# Determination of the biaxial strain in the (10-10) plane at which GaN (wurtzite) attains a prescribed band gap

Calculations with AM05, performed with SIESTA, are used to establish at which biaxial strain in the (10-10) plane the band gap of GaN (wurtzite) comes to 2.06 eV within 0.02 eV. Relaxation of the crystal structures had been carried out with r2SCAN before the present calculations were made. The settings open to calculation are restricted to -2, -1, 0, +1 and +2 %.

The search is begun at 0 %, where 1.97 eV is obtained. Because the value is too low and the direction of the required change is not yet known, a second calculation is performed at +1 %. The result is 1.80 eV. The value moved away from the target. A run on the other side, at −1 %, follows and yields 2.05 eV. This is within the tolerance, and the search ends.